Suppose a maximum zone-centre phonon frequency without LO shift of 334.5 cm⁻¹ is required, within 20.0 cm⁻¹. Which of 9 crystals of space group Amm2 provides it? We calculate candidates one at a time, using SevenNet with SevenNet-l3i5+D3(BJ).

The table gives the known mean atomic mass of the candidates.

| candidate | mean atomic mass (u) |
|---|---|
| TaNbV2O10 | 38.3 |
| Ga4SbAs2P | 72.7 |
| Al4SbAs2P | 51.3 |
| ZrTiPb2O6 | 64.9 |
| KZr2AlO6 | 34.5 |
| Ba3HfTi2O9 | 55.3 |
| BaSrTi2O6 | 41.7 |
| Zn3CdO4 | 46.6 |
| In4SbAs2P | 95.2 |

For crystals of space group Amm2, a higher mean atomic mass mostly goes with a lower maximum zone-centre phonon frequency without LO shift, as earlier results show. We use this to choose.

The first candidate is TaNbV2O10, whose maximum zone-centre phonon frequency without LO shift comes out as 954.9 cm⁻¹.

To bring the value down, In4SbAs2P is calculated (mean atomic mass 95.2 u, higher): 297.9 cm⁻¹.

To bring the value up, the next candidate has a lower mean atomic mass: Ga4SbAs2P (72.7 u). It returns 328.9 cm⁻¹.

This is the crystal we were looking for, so the search ends.